Locating a target shear modulus among crystals of three elements

The search concerns 14 crystals of three elements, of which one with a shear modulus of 211.36 GPa (within 8.00 GPa) is wanted. Each shear modulus is calculated separately with PET-OMAD-S in UPET.

For each candidate, the volume per atom from earlier calculations is shown in the table.

```
candidate	volume per atom (Å³)
Al2W3Mo3 (R32)	15.04
ZrTaCu2 (P-6m2)	15.85
HfMoN (I-4m2)	13.16
ZrHf2B6 (R-3m)	9.87
Al3Sb2P (P3m1)	25.98
Sc5AlN6 (P31m)	12.61
TiNbB4 (P6/mmm)	8.73
KTcO4 (I4_1/a)	16.85
HfV2B6 (R-3m)	8.42
Ta2NbRu3 (P4/mmm)	15.57
ZnIn2Se4 (I-4)	26.45
ZrHfN2 (P-6m2)	11.53
ZnIn2Te4 (I-4)	32.63
TiTaC2 (R-3m)	10.42
```

Earlier results for crystals of three elements indicate that a larger volume per atom mostly comes with a lower shear modulus, and the candidates are chosen with this in mind.

As the first candidate, ZnIn2Se4 is calculated, and its shear modulus comes out as 17.89 GPa. Too low a value is obtained, so the search moves to a smaller volume per atom. For TiNbB4, with 8.73 Å³, the result is 221.92 GPa. Linear estimation from the last two results gives a volume per atom of about 9.65 Å³. The nearest remaining candidate, ZrHf2B6 (9.87 Å³), is calculated and gives 207.47 GPa. This crystal matches the target of 211.36 GPa, and the search is stopped.